The question is which of 13 crystals of three elements has an elastic constant C12 of 33.04 GPa within 4.00 GPa. To answer it, we calculate the elastic constant C12 with MACE-MPA-0 in MACE, taking the candidates one by one. Before starting, we list the volume per atom of each candidate, which is known from earlier calculations.

```
candidate              volume per atom (Å³)
In2Pt8Te (P4/mmm)                      17.5
Co3Cu3Sb2 (P-4m2)                      13.5
MnCoP (P-62m)                          11.2
Sr3Ga2Se6 (I4/mmm)                     27.9
AlCoCu2 (R3m)                          12.2
ZnSn4Te5 (I4/mmm)                      31.2
Fe4Co3Pd (P4/mmm)                      12.3
ZrCdN2 (R-3m)                          13.3
MnFe2Ni9 (P4/mmm)                      11.3
ScRhSe (half-Heusler)                  19.0
Cr3Co3Ge2 (P-6m2)                      11.6
SiGe6Sn3 (R3m)                         26.4
Ca2Co2O5 (P4/mmm)                      11.9
```

Our choice is guided by earlier results for crystals of three elements, in which a larger volume per atom mostly went along with a lower elastic constant C12. Beginning with MnFe2Ni9, we find an elastic constant C12 of 154.21 GPa. Since the result is too high, ZnSn4Te5 comes next. Its volume per atom of 31.2 Å³ is larger. The calculation gives 31.74 GPa. The result lies close enough to the target of 33.04 GPa, and this crystal is therefore the one sought.